## Choosing the strain along [001] under uniaxial stress that gives NbWMo5 (Fmm2) a wanted density

We look for the strain along [001] under uniaxial stress at which NbWMo5 (Fmm2) has a density of 11.468 g/cm³. A deviation of up to 0.007 g/cm³ is accepted. The calculations use PBEsol in Quantum ESPRESSO 7.5. Calculations are available only at -1.6, -0.8, 0, +0.8 and +1.6 %.

The first run is at 0 %. It gives 11.486 g/cm³.

The last value was too high. It is known that stretching a crystal usually lowers its density. We therefore try +0.8 %. With this setting the result is 11.452 g/cm³. The search ends without a match. The target 11.468 g/cm³ falls between the results of the neighbouring settings 0 % and +0.8 %. Neither lies within the tolerance. The best of the two is +0.8 %, at 11.452 g/cm³. Interpolating linearly, the target would be reached near +0.42 %.